### Searching silicon vacancies for a target defect formation energy

Among 14 silicon vacancies, one with a defect formation energy of 6.371 eV (tolerance 0.400 eV) is sought. Each candidate is calculated separately, PBEsol in VASP 6.6.1. Known outward shifts of the neighbours of the candidates, from earlier calculations:

\begin{tabular}{lrrr}
\hline
candidate & crystal structure & defect & mean outward shift of neighbours (Å) \\
\hline
Si3As4 & P-43m & Si vacancy, cell of 27 atoms & -0.6 \\
Li2SiO3 & Cmc2\_1 & Si vacancy, cell of 35 atoms & -0.1 \\
PdPtSi2 & P2\_1/m & Si vacancy (site 2 of 2), cell of 31 atoms & 0.0 \\
RuSi & P2\_13 & Si vacancy, cell of 31 atoms & 0.0 \\
OsSi & P2\_13 & Si vacancy, cell of 31 atoms & 0.0 \\
HfTi2NbSi8 & Pm & Si vacancy (site 1 of 8), cell of 23 atoms & -0.1 \\
Si3GeO8 & C2/m & Si vacancy (site 2 of 2), cell of 35 atoms & 0.1 \\
Si4SnC5 & P3m1 & Si vacancy (site 4 of 4), cell of 29 atoms & 0.2 \\
Si3Ge2SnN8 & Pm & Si vacancy (site 1 of 3), cell of 27 atoms & 0.4 \\
WMo2Si6 & C222 & Si vacancy (next to 4 Mo, 5 Si and 1 W), cell of 35 atoms & -0.1 \\
Si7Sn & I-42m & Si vacancy (site 2 of 3), cell of 31 atoms & -0.3 \\
Si2GeSn & Pmm2 & Si vacancy (next to 4 Ge), cell of 23 atoms & -0.3 \\
TaSiC2 & P3m1 & Si vacancy (site 2 of 3), cell of 35 atoms & 0.3 \\
Ti3SiC2 & P6\_3/mmc & Si vacancy, cell of 47 atoms & 0.0 \\
\hline
\end{tabular}

In earlier results for silicon vacancies, outward shift of the neighbours and defect formation energy mostly rise together: a larger outward shift of the neighbours goes with a higher defect formation energy. The next candidate is chosen on that basis. The Si vacancy in PdPtSi2 is calculated first and gives 1.089 eV. Too low, so a crystal with a larger outward shift of the neighbours is next: the Si vacancy in TaSiC2 (outward shift of the neighbours 0.3 Å). It gives 6.122 eV. This crystal is the one that was looked for, and the search ends.